# Search over biaxial strain in the (0001) plane for a set density of Hg2SeS (P3m1)

Hg2SeS (P3m1): which biaxial strain in the (0001) plane gives a density of 8.106 g/cm³, to within 0.020 g/cm³? Calculations with PBEsol in GPAW should answer this. We are restricted to -3.6, -2.4, -1.2 and 0 %. Any other setting cannot be run.

Began at -1.2 % and got 7.896 g/cm³. As the value is too low and stretching a crystal usually lowers its density, the search moves to -3.6 %. This gives 8.106 g/cm³. Inside the tolerance, so search finished. Total: two runs.